# Strain along [001] under uniaxial stress as a means of setting the band gap of HfGeO4 (Cmmm)

Using GPAW at the PBE level, we search for the strain along [001] under uniaxial stress at which the band gap of HfGeO4 (Cmmm) equals 1.55 eV within 0.01 eV. In the present work, only the settings -2.4, -1.6, -0.8 and 0 % were accessible to calculation.

A first calculation is made at 0 %, giving 1.44 eV. A result that is too low at the outermost setting leaves only one direction open. The subsequent run therefore used -1.6 %, for which the value was 1.51 eV. The straight line through the preceding two runs meets the target at roughly -2.51 %. At the nearest available setting, -2.4 %, the result is 1.54 eV. At -2.4 %, the result of 1.54 eV satisfies the target of 1.55 eV, concluding the search after three runs.

A summary of all runs, arranged in the order in which they were made, is provided below.

\begin{tabular}{lr}
\hline
strain (\%) & band gap (eV) \\
\hline
0 & 1.44 \\
-1.6 & 1.51 \\
-2.4 & 1.54 \\
\hline
\end{tabular}